**Looking through crystals of three elements for a suitable effective hole mass**

This part looks for a crystal among 12 crystals of three elements whose effective hole mass is 0.333 mₑ, with a tolerance of 0.040 mₑ. Candidates are calculated one after the other with LDA, using GPAW 26.7.0. The minimum direct gap of each candidate is already known from earlier calculations and is listed in the table below.

```
candidate              minimum direct gap (eV)
Cs2PtC2 (P-3m1)                          1.204
ZnSiN2 (R-3m)                            2.838
YAlO3 (P3m1)                             3.288
HfPtSi (half-Heusler)                    2.093
GaBP2 (P-6m2)                            0.835
TiIrSb (half-Heusler)                    1.749
LiGaSe2 (I-42d)                          2.129
Al2SbAs (Pmn2_1)                         0.818
Al2SbP (P3m1)                            0.337
Ga3As2P (Cc)                             0.879
MoTeSe (P-3m1)                           1.320
GaCuTe2 (I-42d)                          0.434
```

Earlier results for crystals of three elements show that those with a larger minimum direct gap mostly also have a larger effective hole mass. This was used to guide the choice of candidates.

HfPtSi is calculated first, with a result of 0.451 mₑ.

This is too high, so the next candidate has a smaller minimum direct gap: MoTeSe, with 1.320 eV. It gives 1.195 mₑ.

The result for MoTeSe moved away from the target, against the rule of thumb, so the minimum direct gap is not all that counts. The search goes on from here. Since the result is above the target, a crystal with a smaller minimum direct gap is chosen next. This is Al2SbP, whose minimum direct gap is 0.337 eV, and it gives 0.268 mₑ.

The last two results give a straight line. The target lies at a minimum direct gap of about 0.406 eV. Of the candidates left, GaCuTe2 is closest (0.434 eV). It gives 0.105 mₑ.

The result for GaCuTe2 does not follow the rule of thumb and lies further from the target. This means that other things besides the minimum direct gap play a part, and the search goes on. Since the result is below the target, a crystal with a larger minimum direct gap is chosen next. This is Ga3As2P, whose minimum direct gap is 0.879 eV, and it gives 0.121 mₑ.

Since the result is below the target, a crystal with a larger minimum direct gap is chosen next. This is Cs2PtC2, whose minimum direct gap is 1.204 eV, and it gives 0.351 mₑ.

With this value inside the tolerance, this crystal is the one that was looked for.